The share of Sn replaced by Ge that gives SiSnC2 (R3m) a chosen density

The question here is at which share of Sn replaced by Ge the density of SiSnC2 (R3m) reaches 4.630 g/cm³, within 0.040 g/cm³. It is answered with PBEsol calculations in GPAW. Calculations for this entry are available only at 0, 25, 50, 75 and 100 %.

A first calculation at 0 % returns 5.435 g/cm³. Too high at the extreme setting, so the next run moves inward. At 25 % the result is 5.259 g/cm³. The last step went the right way but not far enough, so the next run is at 50 %, further on, and gives 5.066 g/cm³. The direction is right but the distance too short. At 75 %, further along, the value comes out at 4.854 g/cm³. Since the target has not yet been reached, the search continues in the same direction to 100 %, where the result is 4.621 g/cm³. The result lies within the allowed deviation from the target, so the search ends after five runs. If one interpolates between the runs, the point where the value is exactly 4.630 g/cm³ lies near 99.0 %.